Pressure and the lattice parameter c of LiTa2AgO6 (Cmmm)

The task for LiTa2AgO6 (Cmmm) is to find the pressure that brings its lattice parameter c to 3.9275 Å, within 0.0030 Å, using PET-OMat-S+D3(BJ) calculations in UPET. Available settings for the runs: 0, 3, 6 and 12 GPa, and no others.

At 12 GPa, the first calculation returns 3.9040 Å. With the value too low and the fact that pressure usually shortens the lattice parameters, 6 GPa is the next setting to run. It yields 3.9292 Å. This meets the tolerance. Search finished.